Target: a volume per atom of 24.377 Å³ for MgZnSeS (P3m1), within 0.100 Å³, reached by adjusting the share of Zn replaced by Cd. Method: r2SCAN+D3(BJ)-ATM, in the unnamed code. The possible settings for a run are limited to 0, 33.3, 66.7 and 100 %, so the answer has to be found among these values.

A first calculation at 0 % returns 22.520 Å³. At the outer end of the range, the first run fell short of the target. This leaves one direction open, and the protocol continues with 33.3 %. The value obtained there is 23.407 Å³.

From the last two results a linear estimate of 70 % follows. The nearest available setting to this is 66.7 %, which gives 24.377 Å³. The deviation from the target is now within the tolerance. The search therefore ends after three runs.

The table below lists all runs described above, in the order in which they were carried out.

| share replaced (%) | volume per atom (Å³) |
|---|---|
| 0 | 22.520 |
| 33.3 | 23.407 |
| 66.7 | 24.377 |